## Finding a crystal with a given Debye temperature among crystals that contain aluminium

This search asks which of 10 crystals that contain aluminium reaches a Debye temperature of 464 K, within 10 K. We use PET-OMat-S in UPET and calculate one candidate at a time. The mean atomic mass is already known for every candidate and is listed in the table below.

| candidate | structure | mean atomic mass (u) |
|---|---|---|
| Al2SbAs | P3m1 | 62.66 |
| Al2Ga4Sb3P3 | Pm | 65.92 |
| Al5Mo | R32 | 38.48 |
| Al4GaSb2As3 | R3m | 64.59 |
| Al3RhIr2 | P4/mmm | 94.72 |
| AlIn5As4P2 | Pmm2 | 80.23 |
| Mg2AlCuTe4 | I-42m | 81.19 |
| ScAl2GaN4 | P-42m | 28.08 |
| Al3GaFe2 | C2 | 43.73 |
| ZnAlPdPt5 | I2_12_12_1 | 146.77 |

Earlier results for crystals that contain aluminium show that those with a higher mean atomic mass mostly have a lower Debye temperature. We used this to guide our choice of candidates.

We begin the search with Al2Ga4Sb3P3 and obtain a Debye temperature of 315 K.

This is too low, so we next take a crystal with a lower mean atomic mass: Al5Mo, whose mean atomic mass is 38.48 u. It gives 632 K.

The last two results define a straight line, which meets the target at a mean atomic mass of about 53.02 u. Of the remaining candidates, Al3GaFe2 with 43.73 u is nearest to this, and it gives 463 K.

This crystal fulfils the target of 464 K. It is the one we were looking for, found after three runs.